The task is to find, among 8 films that contain lithium, a crystal with a surface energy of 0.51 J/m² give or take 0.04 J/m². We work through the candidates one by one, using r2SCAN+rVV10 in the unnamed code. The table below gives the mean nearest-neighbour distance for each candidate, taken from earlier calculations.

```
candidate           crystal structure    film  mean nearest-neighbour distance (Å)
Li3PS4(100)                     I-42m  13.9 Å                                2.165
LiNiSO(11-20)                    P3m1   6.0 Å                                1.929
LiTaO3(11-20)                     R3c   5.2 Å                                1.859
LiNbO3(0001)                      R-3  14.2 Å                                1.918
LiInSe2(010)                   Pna2_1  12.8 Å                                2.523
LiOsO3(11-20)                    R-3c   5.1 Å                                1.862
LiGaCo2O4(010)                   C2/m   5.7 Å                                1.885
Na3LiAgBr2Cl3(100)               Imm2   7.9 Å                                2.616
```

Among films that contain lithium, a larger mean nearest-neighbour distance usually goes with a lower surface energy, according to earlier results. This helps us decide which candidate to try next.

We begin with LiOsO3(11-20), which gives 1.62 J/m². The result is above the target. We therefore move to a larger mean nearest-neighbour distance and try Na3LiAgBr2Cl3(100) (2.616 Å), which gives 0.42 J/m². A straight line through the last two results puts the target at a mean nearest-neighbour distance of about 2.559 Å. Of the candidates left, LiInSe2(010) comes nearest (2.523 Å), and it gives 0.53 J/m². So this crystal is the one we were searching for, and we can stop here.